Searching crystals that contain cadmium for a chosen transverse speed of sound

We have 12 crystals that contain cadmium. We want one whose transverse speed of sound is 2.522 km/s, give or take 0.040 km/s. Candidates are calculated one by one with PBEsol in VASP 6.6.1.

The table shows the mean nearest-neighbour distance for every candidate, taken from earlier calculations.

| candidate | structure | mean nearest-neighbour distance (Å) |
|---|---|---|
| CdCN2 | I-42d | 1.4709 |
| Cd3Sb2 | Pn-3m | 2.9035 |
| CdPbTe2 | R-3m | 3.0671 |
| CdPb3Te4 | R-3m | 3.1420 |
| MgCd2Te2S | I-4m2 | 2.6706 |
| Cd3TeSe2 | P-3m1 | 2.8510 |
| Cd2GeSnAsP3 | P1 | 2.4260 |
| Zn2Cd3TeS4 | I-4m2 | 2.4520 |
| Ca3CdF8 | Pm-3m | 2.3473 |
| MgCdTeSe | P3m1 | 2.6412 |
| ZnCd2S3 | I-4m2 | 2.4309 |
| MgCd2HgTe4 | I-4 | 2.7977 |

For crystals that contain cadmium, earlier results link mean nearest-neighbour distance and transverse speed of sound. Where the mean nearest-neighbour distance is larger, the transverse speed of sound is mostly lower. That steers the search.

The first candidate is Ca3CdF8. Its transverse speed of sound comes out at 3.109 km/s. That is too high. So we pick a crystal with a larger mean nearest-neighbour distance: MgCd2HgTe4, whose mean nearest-neighbour distance is 2.7977 Å. It gives 1.507 km/s. Drawing a straight line through the last two results suggests a mean nearest-neighbour distance of about 2.5123 Å. Next is Zn2Cd3TeS4, which comes nearest with 2.4520 Å. It returns 1.938 km/s. The value falls short. We choose Cd2GeSnAsP3 next, since its mean nearest-neighbour distance, 2.4260 Å, is smaller. It gives 2.502 km/s. That is the crystal we wanted. It took four runs.